Picking out a crystal with the right band gap from crystals of three elements

Which of these 13 crystals of three elements has a band gap of 0.585 eV, to within 0.100 eV? To find out, we calculate the band gap for one candidate at a time, using r2SCAN in VASP. Before these calculations, the crystal structures had been relaxed with PBE.

We already know the mean atomic mass of every candidate. It is shown in the table below.

```
candidate,structure,mean atomic mass (u)
HfSi5Ge6,Cm,62.9
Sc2MnS4,spinel,39.0
SrSb2O6,P-31m,47.5
Ga3In2P5,Cm,59.4
ScInN2,I-42d,46.9
YGaO3,R-3c,41.3
LiInAg2,Heusler,84.4
PdPt2Te3,Cmc2_1,146.6
Mn2BiBr,P-6m2,99.7
Al3Sb2As,Imm2,66.6
VSiGe,F222,50.6
NiPt2Rh,P3m1,137.9
MnFeNi6,P4/mmm,57.9
```

Among crystals of three elements, a higher mean atomic mass mostly goes together with a smaller band gap, as earlier results show. This gives us a useful hint for choosing the next candidate. First we take PdPt2Te3, for which the band gap is 0.000 eV. Too low. So the next pick has a lower mean atomic mass. NiPt2Rh, with 137.9 u, gives 0.000 eV. Too low, so next comes Mn2BiBr with a lower mean atomic mass of 99.7 u, giving 0.632 eV. This lies close enough to 0.585 eV, so the search ends with this crystal after three runs.